This search looks among 11 crystals that contain gallium for one whose minimum direct gap is 1.84 eV within 0.09 eV, calculating candidates one by one with PBE+D3 in Quantum ESPRESSO. The crystal structures used here had been relaxed beforehand with a different method, PBEsol. The candidates and their known mean atomic mass are listed below.

| candidate | mean atomic mass (u) |
|---|---|
| GaP (wurtzite) | 50.3 |
| GaP (R-3m) | 50.3 |
| RbGaH4 (I-4m2) | 26.5 |
| AlGaIn2O6 (Cm) | 42.2 |
| Ga2S3 (R-3c) | 47.1 |
| GaInO3 (R32) | 46.5 |
| GaAlP2 (R3m) | 39.7 |
| GaBP2 (P3m1) | 35.6 |
| GaN (wurtzite) | 41.9 |
| Ga2O3 (R-3c) | 37.5 |
| AlGa2Sb2As (P3m1) | 80.8 |

Previous results for crystals that contain gallium suggest that their minimum direct gap mostly falls as the mean atomic mass rises, being smaller where the mean atomic mass is higher. This relation guided which candidates were tried.

We begin with GaP (wurtzite), which gives 1.39 eV. With the result too low, the search moves to AlGaIn2O6, whose mean atomic mass of 42.2 u is lower, and obtains 1.95 eV. The result is above the target, so GaInO3, with a higher mean atomic mass of 46.5 u, is calculated next and gives 1.87 eV. The search thus ends with this crystal as the one that was sought.